# A search among crystals of space group R-3c for a chosen minimum direct gap

In this section, 11 crystals of space group R-3c were searched for one with a minimum direct gap of 5.837 eV to within 0.200 eV. The runs were made one after another with WC in GPAW. Earlier calculations had already given the mean nearest-neighbour distance for every candidate. These values are collected below.

```
candidate	mean nearest-neighbour distance (Å)
YGaO3	2.0250
LuGaO3	2.0157
InBO3	1.5382
MgCO3	1.4520
ScBO3	1.5291
Ga2O3	1.9593
AlBO3	1.4918
TeO3	1.9244
In2O3	2.1286
GaBO3	1.5059
ZnCO3	1.4521
```

Previous results had indicated that, among crystals of space group R-3c, a larger mean nearest-neighbour distance usually meant a smaller minimum direct gap, and candidates were chosen with this in view.

A first calculation, for InBO3, gave a minimum direct gap of 3.312 eV.

As the value was below the target, MgCO3 was calculated next, having a smaller mean nearest-neighbour distance, 1.4520 Å. It gave 5.664 eV.

This result met the target of 5.837 eV within the tolerance, so the crystal sought had been identified after two runs.